At what strain along [100] under uniaxial stress does the minimum direct gap of Al2GaN3 (Immm) reach 3.46 eV, within 0.01 eV? This is determined by calculations with r2SCAN in GPAW. The crystal structures had been relaxed beforehand with a different method, PBEsol. Calculations are possible at -0.8, 0, +0.8 and +1.6 % and at no other settings.

The initial run at 0 % gives a value of 3.55 eV. Too high. With one run only, the direction is unclear, and a second run at +1.6 % is made. It yields 3.44 eV. The runs at 0 % and +1.6 % lie on either side of the target. The next run, at +0.8 %, gives 3.50 eV. The settings +0.8 % and +1.6 % are adjacent, and the target, 3.46 eV, falls between their results. Neither lies within the tolerance, so the search ends without a match. The nearest result is that of +1.6 %, 3.44 eV. Linear interpolation places the target at about +1.33 %.